**The effective hole mass of crystals of two elements: finding a match to a target**

One at a time, 15 crystals of two elements are calculated with r2SCAN+D3(BJ) in VASP until one has an effective hole mass of 2.44 mₑ, within 0.10 mₑ. Earlier calculations give the minimum direct gap of each candidate:

```
candidate	minimum direct gap (eV)
SiGe11 (P3m1)	0.551
HfSe2 (CdI2 type)	1.789
LiCl (rock salt)	7.690
SiS2 (P2_1/c)	3.629
CO2 (Pnma)	7.348
BiBr3 (P2_1/c)	3.076
AuBr (P4_2/ncm)	1.873
SiS2 (P4_2/nmc)	2.336
PI3 (P6_3)	2.240
GeO2 (rutile)	2.356
ScCl3 (R-3)	4.303
BiCl (C2/m)	0.819
BAs (zinc blende)	3.453
BeBr2 (Ibam)	6.124
WS2 (R3m)	1.976
```

In earlier results for crystals of two elements, minimum direct gap and effective hole mass mostly rise together, a larger minimum direct gap coming with a larger effective hole mass. The next candidate is chosen accordingly.

1. For SiS2 (P4_2/nmc), the first candidate, the effective hole mass is 0.97 mₑ.
2. That is too low, so a crystal with a larger minimum direct gap comes next: ScCl3, with 4.303 eV. It gives 1.50 mₑ.
3. The value is too low, so BeBr2 is tried next for its larger minimum direct gap of 6.124 eV. It gives 2.45 mₑ.

This is the crystal that was looked for, and the search ends.